The aim is to identify which of 8 crystals that contain magnesium has an elastic constant C33 of 80.6 GPa, to within 8.0 GPa. The elastic constant C33 is calculated with PET-OMAD-S in UPET, one candidate at a time. Values of the mean nearest-neighbour distance, obtained in earlier calculations, are available for all candidates and are given below.

```
candidate           mean nearest-neighbour distance (Å)
Mg2Pt3O8 (P6_3mc)                                  2.00
MgGeN2 (R-3m)                                      2.08
NaMgBi (P4/nmm)                                    3.05
MgPb2SeS2 (I4/mmm)                                 2.72
MgZn2N2 (P-3m1)                                    2.08
MgCd2Te2S (I-4m2)                                  2.67
LiMgPt6 (P4/mmm)                                   2.71
CaMg2Bi2 (P-3m1)                                   2.99
```

Earlier results for crystals that contain magnesium show that those with a larger mean nearest-neighbour distance mostly have a lower elastic constant C33. This tendency guides the choice of candidates here.

The calculation for LiMgPt6, taken first, gives 259.6 GPa. Since the result exceeds the target, the next candidate is chosen with a larger mean nearest-neighbour distance. This is NaMgBi, with a mean nearest-neighbour distance of 3.05 Å, and its calculation yields 43.5 GPa. A straight line through the last two results places the target at a mean nearest-neighbour distance of about 2.99 Å. Of the remaining candidates, CaMg2Bi2 comes nearest, with 2.99 Å, and it gives 61.6 GPa. This value is too low, so a crystal with a smaller mean nearest-neighbour distance is considered next: MgPb2SeS2, whose mean nearest-neighbour distance is 2.72 Å. It gives 110.3 GPa. None of the untried candidates has a mean nearest-neighbour distance between 2.72 Å and 2.99 Å, which is the range that the results and the guiding rule indicate for the wanted crystal. The search is therefore closed without a result. The nearest value obtained was 61.6 GPa, for CaMg2Bi2.